Matching a wanted band gap across crystals of space group P3m1

Which of 11 crystals of space group P3m1 has a band gap of 0.65 eV, within 0.08 eV? The band gap is calculated with optB88-vdW in CP2K, one candidate at a time. The structures used here come from an earlier relaxation with PBEsol.

The mean atomic mass of each candidate is already known and is listed below.

| candidate | mean atomic mass (u) |
|---|---|
| Si5GeC6 | 23.8 |
| ZnCdSe2 | 83.9 |
| Ta2NbVC2 | 88.3 |
| Ge2Sn5C3 | 77.5 |
| Mg3Cd5SeS7 | 58.6 |
| ScGaN2 | 35.7 |
| GaInN2 | 53.1 |
| AuPb2SbTe5 | 152.3 |
| AlGaAsN | 46.4 |
| SiC | 20.0 |
| ZrSiC2 | 35.8 |

For crystals of space group P3m1, earlier results link mean atomic mass and band gap: where the mean atomic mass is higher, the band gap is mostly smaller. This trend guides the choice.

1. The calculation for AlGaAsN, the first candidate, gives 0.00 eV.
2. Too low, so we move to a lower mean atomic mass. For SiC, with 20.0 u, the result is 0.89 eV.
3. A straight line through the last two results puts the target at a mean atomic mass of about 27.1 u. Of the remaining candidates, Si5GeC6 comes nearest, at 23.8 u, and gives 1.94 eV.
4. The step to Si5GeC6 went the wrong way, contrary to the rule of thumb. The mean atomic mass is only part of the picture. Since the value lies above the target, we turn to a crystal with a higher mean atomic mass, namely ZrSiC2 with 35.8 u, and obtain 0.62 eV.

This crystal is the one sought, and the search ends.